Problem: from 12 crystals of space group P-3m1, find a crystal with a minimum direct gap of 1.163 eV (tolerance 0.200 eV). The minimum direct gap is computed with PBE in FLEUR for one candidate at a time. All calculations used structures previously relaxed with PBEsol.

The mean atomic mass of each candidate is already known and listed below.

```
candidate   mean atomic mass (u)
BaNa2S2                    49.49
BaMg2As2                   67.16
La2Se3                    102.95
In2AuCl3                   88.83
Y2Ge2Te5                  106.79
MgBe2N2                    14.07
Rb2CuSbCl6                 56.89
MgBe2As2                   38.43
CaCd2P2                    65.37
YScAl2O6                   28.38
MgBe2P2                    20.86
BaCa2F6                    36.83
```

For crystals of space group P-3m1, earlier results suggest that a higher mean atomic mass usually comes with a smaller minimum direct gap, so the choice follows that trend.

The search begins with MgBe2N2, and the result is 5.083 eV.

Since the value exceeds the target, we turn to a crystal with a higher mean atomic mass, In2AuCl3 (88.83 u). Its result is 1.240 eV.

This matches the target of 1.163 eV within the tolerance. The crystal sought has been found.